**Selecting a crystal with a set ionisation energy from films with (001) faces**

Among 14 films with (001) faces, the workflow seeks one with an ionisation energy within 0.20 eV of 8.31 eV, calculating the ionisation energy with LDA in CP2K for one candidate at a time. The following band gaps come from earlier calculations on the candidates.

| candidate | crystal structure | film | band gap (eV) |
|---|---|---|---|
| Zr3Si3S4O8(001) | – | 8 Å, S at the surface | 1.25 |
| CdCl2(001) | Pnnm | 5.8 Å | 2.39 |
| Zr3Si3Se4O8(001) | – | 8 Å, Se at the surface | 0.33 |
| SiGeO4(001) | P2_1/c | 4.7 Å | 4.57 |
| CsI(001) | – | 8 Å, Cs at the surface | 3.87 |
| Mg2ZnO3(001) | – | 9 Å, Mg at the surface | 1.06 |
| Ge(001) | diamond | 7.1 Å, H-capped | 1.69 |
| CaMgZnO3(001) | – | 9 Å, Ca at the surface | 1.43 |
| NaSbO2(001) | C2/c | 8.7 Å | 1.61 |
| Al3In2N5(001) | – | 10 Å, In at the surface | 0.51 |
| NaAsF6(001) | – | 8 Å, F at the surface | 5.20 |
| CdBiS2Cl(001) | Pnma | 6.3 Å | 0.98 |
| Sc2Al3N5(001) | – | 10 Å, Sc at the surface | 0.30 |
| LaAs2(001) | P2_1/c | 10.2 Å | 0.19 |

Earlier results for films with (001) faces indicate that those with a larger band gap mostly have a higher ionisation energy, and the search uses this.

Run 1: Zr3Si3Se4O8(001), giving 4.86 eV. This is too low, so the next candidate has a larger band gap: CdCl2(001), with 2.39 eV. It gives 7.33 eV. Since the value is too low, the next candidate is CsI(001), whose band gap is larger (3.87 eV). Result: 5.61 eV. For CsI(001), the result moved the wrong way despite its band gap, so the rule of thumb is not exact. The search goes on. Next, with a larger band gap: NaAsF6(001) (5.20 eV), giving 9.89 eV. The linear estimate from the last two results is a band gap of about 4.71 eV. The closest candidate left is SiGeO4(001), at 4.57 eV, which gives 8.42 eV. The search stops here, since this crystal matches 8.31 eV.